Goal: among 10 crystals of three elements, one with a formation energy of -0.662 eV/atom, within 0.100 eV/atom. Candidates run one by one with PBE in Quantum ESPRESSO. The mean nearest-neighbour distance of each candidate is known from earlier calculations.

```
candidate  structure  mean nearest-neighbour distance (Å)
HfCrF6         Fm-3m                               2.0239
SrWO4         I4_1/a                               1.9394
CaNi2Si2      I4/mmm                               2.4674
VMoAs2         P-6m2                               2.5383
ZrV3C4          R-3m                               2.1299
TaW2Si6         C2/m                               2.6401
VPbSe3      P6_3/mmc                               2.6831
Mg2PI           P3m1                               2.6650
Mn3Fe2O5        R-3m                               2.1808
Mn2CdNi       P4/mmm                               2.6308
```

In earlier results for crystals of three elements, the formation energy is mostly higher when the mean nearest-neighbour distance is larger. This is used to pick candidates. The first candidate, SrWO4, gives -2.666 eV/atom. That is too low, so the next candidate has a larger mean nearest-neighbour distance: VMoAs2, with 2.5383 Å. It gives -0.096 eV/atom. Linear estimate from the last two results: mean nearest-neighbour distance about 2.4064 Å. Closest remaining is CaNi2Si2, at 2.4674 Å, giving -0.633 eV/atom. It is within tolerance, so this is the crystal sought.